At what strain along [001] under uniaxial stress does the maximum atomic spin moment of NbV2MoO8 (Cmmm) come to 1.31 μB (within 0.01 μB)? To find out, we ran PBEsol calculations in VASP. Only a fixed set of settings is available for runs, namely -0.8, 0, +0.8 and +1.6 %.

Starting at 0 %, we get 1.28 μB.
That falls short of the target. To see which way to go we need a second run, at -0.8 %, and it gives 1.24 μB.
A straight line through the last two runs reaches the target at about +0.60 %. The nearest available setting is +0.8 %, which gives 1.31 μB.
This falls inside the tolerance, so the search is finished.